### The biaxial strain in the (001) plane required for a chosen density in HfTi3Si4 (Pm)

The problem is to find the biaxial strain in the (001) plane at which the density of HfTi3Si4 (Pm) reaches 6.075 g/cm³, within 0.010 g/cm³. Calculations with PBEsol in VASP are used to answer it. Calculations are available only at the following settings: -1.5, 0, +1.5 and +3 %.

Starting at 0 %, we obtain 5.973 g/cm³.

Because stretching a crystal usually lowers its density, a result that is too low tells us on which side of the current setting to look. The next run uses -1.5 % and yields 6.072 g/cm³.

The result is within the tolerance, so the target of 6.075 g/cm³ is met and no further runs are needed.